Which of 13 crystals of space group Pm-3 has a lattice parameter a of 4.788 Å, within 0.020 Å? We calculate the lattice parameter a of one candidate at a time with SevenNet-0 in SevenNet 0.13.0.

We already know the mean atomic mass for all candidates. Here are the values.

| candidate | mean atomic mass (u) |
|---|---|
| Nb6GaPt | 102.78 |
| Nb6AlIn | 87.40 |
| V6SnPb | 78.95 |
| Nb6AlSb | 88.27 |
| V6AlGe | 50.66 |
| Nb6GaPb | 104.29 |
| V6SiGe | 50.80 |
| Ta6AuSb | 175.55 |
| Nb6GaSn | 93.23 |
| Nb6BiSb | 111.02 |
| V6GeSn | 62.12 |
| Zr6ZnCo | 83.96 |
| V6AlSn | 56.42 |

Earlier results for crystals of space group Pm-3 show that those with a higher mean atomic mass mostly have a larger lattice parameter a as well. This trend guides the choice of candidates. The first candidate is Nb6BiSb, and its lattice parameter a comes out at 5.352 Å. That is too high, so we pick a crystal with a lower mean atomic mass: V6AlGe, with 50.66 u. It gives 4.790 Å. That matches the target of 4.788 Å, and the search ends after two runs.